The target is a mean nearest-neighbour distance of 2.2878 Å ± 0.0005 Å for CoSi (P2_13). The thickness of a film with (001) faces is varied, and each setting is evaluated with PBEsol in GPAW. No settings other than 6.6, 8.8, 11 and 13.2 Å are accessible in the calculations.

The first run, at 13.2 Å, gave 2.2985 Å. The first run was made at the extreme end of the available settings, and its result was too high. Only settings on one side therefore remain, and 8.8 Å was taken next. It gave 2.2945 Å. The change was in the right direction but insufficient, and 6.6 Å was therefore tried next, yielding 2.2879 Å. At 6.6 Å, the result of 2.2879 Å satisfies the target of 2.2878 Å. In total, three runs were needed.

For reference, the runs described above are tabulated below in order of execution.

| thickness (Å) | mean nearest-neighbour distance (Å) |
|---|---|
| 13.2 | 2.2985 |
| 8.8 | 2.2945 |
| 6.6 | 2.2879 |